Which share of Sc replaced by Ti brings ScRu (CsCl type) to the desired bulk modulus

The task was to determine the share of Sc replaced by Ti that brings the bulk modulus of ScRu (CsCl type) to 217.4 GPa within 4.0 GPa. I used PBEsol in Quantum ESPRESSO 7.5 for this. Runs are possible only at the following settings: 0, 25, 50, 75 and 100 %.

The first run, at 25 %, gave 175.6 GPa.
This value is too low. As one run does not show which way to go, I tried 50 % next, which gave 195.1 GPa.
A linear estimate from the last two runs places the target at about 79 %. I ran the nearest available setting, 75 %, and obtained 214.8 GPa.
As this is within the tolerance, no further runs were needed. The search took three runs in total.